## Finding the pressure that gives ZnSiN2 (Pna2_1) the mean nearest-neighbour distance I want

The aim is to locate the pressure for which the mean nearest-neighbour distance of ZnSiN2 (Pna2_1) comes to 1.7943 Å within 0.0020 Å, using r2SCAN in VASP. Keep in mind that the available settings are limited to 0, 5, 10, 15 and 20 GPa.

The first run, at 15 GPa, gives 1.7797 Å. The value so far is too low, and since pressure usually brings the atoms closer together, the next setting to try is 10 GPa, which gives 1.7897 Å.

The direction was right, but the step was too small. Going further, to 5 GPa, yields 1.8006 Å. Since 5 GPa and 10 GPa are neighbours and their results fall on either side of 1.7943 Å, there is no setting left between them to try. Neither is within the tolerance, so the best we can report is 10 GPa with 1.7897 Å, along with a linear estimate of about 7.9 GPa for where the target would be reached.